# Which biaxial strain in the (11-20) plane brings the strain normal to the plane of Ta2W3CN4 (P-6m2) to a set value?

The task is to find the biaxial strain in the (11-20) plane at which Ta2W3CN4 (P-6m2) has a strain normal to the plane of -0.735 %, within 0.100 %. Calculations with PET-OMat-S in UPET provide the answer. For this task, you pick your runs from -2, -1, +1 and +2 % and from nothing else.

A first calculation at -2 % gives 1.541 %. The current value is too high. From physics we know that a crystal that is stretched in a plane usually gets thinner across it, so +1 % is the sensible next choice. It yields -0.731 %. With this result the search is complete.